The question addressed here is which of 15 point defects in crystals that contain vanadium has a change in volume per atom of 2.0 %, within 0.3 %. The change in volume per atom is calculated for one candidate at a time with r2SCAN+SOC in the unnamed code.

For each candidate the distance to the site's neighbours is known from prior calculations, as set out below.

| candidate | crystal structure | defect | mean distance to neighbours (Å) |
|---|---|---|---|
| TaV2 | cubic Laves | Sn-doped, cell of 24 atoms | 3.0280 |
| BiVO4 | I4_1/a | As-doped, cell of 24 atoms | 2.5271 |
| V3Ge | Pm-3n | Sn-doped, cell of 32 atoms | 2.7397 |
| VMoB4 | Pmmm | Ti-doped, cell of 24 atoms | 2.3512 |
| VAl3 | I4/mmm | 20% Ta | 2.7801 |
| V3Si | Pm-3n | As-doped, cell of 32 atoms | 2.6429 |
| VIr3 | Cu3Au type | Nb-doped, cell of 32 atoms | 2.7339 |
| VCo2WSi2 | Pmc2_1 | 25% Ni | 2.5838 |
| VB2 | P6/mmm | Ta-doped, cell of 24 atoms | 2.3424 |
| VRu | CsCl type | Nb-doped, cell of 32 atoms | 2.7006 |
| VSiC2 | P3m1 | 25% Bi | 2.4392 |
| LuVO4 | I4_1/a | 6.25% Se | 2.2474 |
| ZrV2 | cubic Laves | 25% Hf | 3.0466 |
| VAg3Te4 | P-43m | 25% Bi | 2.7815 |
| VIr | P4/mmm | W-doped, cell of 32 atoms | 2.7041 |

For point defects in crystals that contain vanadium, the change in volume per atom has been found in most cases to decrease as the distance to the site's neighbours increases, which informs the selection of the next candidate.

1. For As-doped V3Si, the first candidate, the change in volume per atom is found to be 0.3 %.
2. Because this value is below the target, the next calculation concerns As-doped BiVO4, whose distance to the site's neighbours is smaller, at 2.5271 Å. It returns 1.8 %.

This crystal thus satisfies the condition of the search, which ends here.